For Ba2NaLiAs2 (P-62m), the task is to find the biaxial strain in the (10-10) plane at which the strain normal to the plane comes to -2.054 %, give or take 0.200 %. The runs were done with PBE in GPAW. Since the calculations can only be done at -3, -1.5, +1.5 and +3 %, the question really comes down to which of these settings gets closest.

A first run at +1.5 % gives -1.310 %. The current result is too high, and a crystal that is stretched in a plane usually gets thinner across it. Putting those two together, the next setting to try was +3 %. It gave -2.462 %. The search ends without a match. The target of -2.054 % falls between the results for the neighbouring settings +1.5 % and +3 %, and both miss it by more than the tolerance. +3 % comes closest, with -2.462 %. Interpolating linearly, the target would be reached at roughly +2.5 %.